For YScN2 (P4/mmm), I searched for the strain along [100] under uniaxial stress that gives a volume per atom of 13.10 Å³ within 0.02 Å³, using calculations with PBE in Quantum ESPRESSO. My calculations are limited to the settings -4.5, -3, -1.5 and 0 %.

The first calculation was at 0 %, and the result was 13.23 Å³.

The value so far was too high. Since stretching a crystal usually gives it more volume, I moved to -3 %, which gave 12.98 Å³.

A straight line through the last two runs reaches the target at about -1.6 %. The nearest setting I could use was -1.5 %, and it gave 13.11 Å³.

Because this result is within the tolerance of the target, I did not need any further runs.